Finding the biaxial strain in the (10-10) plane at which ZnGeN2 (P3m1) reaches a target volume per atom

Target: a volume per atom of 12.095 Å³ for ZnGeN2 (P3m1), within 0.020 Å³. Setting to vary: biaxial strain in the (10-10) plane. Each value is calculated with PBE in GPAW. The setting is limited to a fixed set. It can take 0, +0.8, +1.6 and +2.4 %, and nothing in between.

The first run is at 0 %. It gives 11.983 Å³. So far the value is too low. Physics helps here: stretching a crystal usually gives it more volume. The next run therefore uses +1.6 % and gives 12.231 Å³. The last two runs define a straight line. It meets the target at roughly +0.72 %. At +0.8 %, the nearest setting, we get 12.102 Å³. The tolerance is met, and no further run is needed.